**Searching crystals that contain platinum for a chosen maximum atomic spin moment**

One by one, 12 crystals that contain platinum can be calculated with r2SCAN+rVV10 in VASP 6.6.1. The question is which of them has a maximum atomic spin moment of 1.266 μB, within 0.100 μB. Before these calculations, the crystal structures were relaxed with r2SCAN. The table shows the density of states near the Fermi level for every candidate, taken from earlier calculations.

```
candidate     structure  DOS within 0.2 eV of the Fermi level (states/eV per atom)
MnFePt6          P4/mmm                                                       0.63
Al4CoPtIr2         Cmmm                                                       0.21
Al2Ni2Cu3Pt3         Pm                                                       0.53
MnNiPdPt           P2/m                                                       0.59
FeNiPdPt           P2/m                                                       0.70
Al4CoPtRu2         Cmmm                                                       0.35
Al4CoPtRh2       P4/mmm                                                       0.34
Al4Co2Pt             Cm                                                       0.30
Al4CoCu2Pt         Cmmm                                                       0.22
CrNiPdPt           P2/m                                                       1.11
CoNiPdPt           P2/m                                                       0.79
Al4CoPtRh2         Cmmm                                                       0.27
```

Among crystals that contain platinum, a higher density of states near the Fermi level has mostly gone with a larger maximum atomic spin moment in earlier results, and the search uses this to pick candidates. The search starts with CoNiPdPt, whose maximum atomic spin moment turns out to be 2.153 μB. The result is too high. Aiming lower, we pick a candidate with a lower density of states near the Fermi level, namely MnNiPdPt with 0.59 states/eV per atom, and obtain 4.026 μB. Here the rule of thumb fails: MnNiPdPt takes the result away from the target. Clearly the density of states near the Fermi level is not the whole story, and the search goes on. Since the result is too high, the search turns to Al4CoCu2Pt, whose density of states near the Fermi level is lower at 0.22 states/eV per atom. Its result is 1.118 μB. The result lies below the target. We move to a crystal with a higher density of states near the Fermi level, Al4CoPtRh2 (Cmmm) (0.27 states/eV per atom), and get 1.214 μB. This is the crystal the search was looking for, found after four runs.